**Hf3NbN4 (C2/m): adjusting biaxial strain in the (010) plane to reach a chosen mean nearest-neighbour distance**

At which biaxial strain in the (010) plane does Hf3NbN4 (C2/m) have a mean nearest-neighbour distance of 2.2005 Å, within 0.0030 Å? We answer this question with PBE calculations in SIESTA 5.4.2. Only the settings -2.4, -1.2, 0, +1.2 and +2.4 % are open to us for calculations.

At 0 %, our first run yields 2.2366 Å. The current value is too high, and stretching a crystal usually moves its atoms apart. The next setting is therefore −1.2 %. It returns 2.2223 Å.

From a linear estimate based on the last two runs, we expect the target near −3.0 %. We run at −2.4 %, the closest available setting, and obtain 2.2003 Å. This lies within the tolerance of the target, so the search ends after three runs.

Here are all the runs described above, listed from first to last:

| strain (%) | mean nearest-neighbour distance (Å) |
|---|---|
| 0 | 2.2366 |
| −1.2 | 2.2223 |
| −2.4 | 2.2003 |